**Finding the biaxial strain in the (001) plane that gives YSc6InN8 (Cmmm) a chosen density**

For YSc6InN8 (Cmmm), the density depends on the biaxial strain in the (001) plane. The search seeks a density of 4.775 g/cm³, within 0.020 g/cm³. The calculations use SIESTA 5.4.2 with vdW-DF-cx. Calculations are available only at 0, +1.5, +3 and +4.5 %.

The first run, at 0 %, gives 5.107 g/cm³. So far the value was too high. The search moved to +1.5 % because stretching a crystal usually lowers its density. This run gave 4.993 g/cm³.

A linear estimate from the last two runs puts the target near +4.4 %. The closest setting is +4.5 %, which gives 4.767 g/cm³. This is within the tolerance, and the search ended.

All runs are given in the following table. They appear in the order in which they were made.

```
strain (%),density (g/cm³)
0,5.107
1.5,4.993
4.5,4.767
```